# Target volume per atom for KLiNb2O6 (R3): search over biaxial strain in the (0001) plane

The search looks for the biaxial strain in the (0001) plane that brings the volume per atom of KLiNb2O6 (R3) to 14.83 Å³ within 0.02 Å³, using MACE-MPA-0 calculations in MACE. Each run must use one of the following settings: -3, -2, -1 and 0 %.

Starting at 0 %, the result is 15.10 Å³. The value is too high, and stretching a crystal usually gives it more volume. The next setting is therefore −2 %, with a result of 14.82 Å³. The result lies within the tolerance of the target, and the search stops after two runs. Interpolation between the runs puts an exact 14.83 Å³ at about −1.93 %.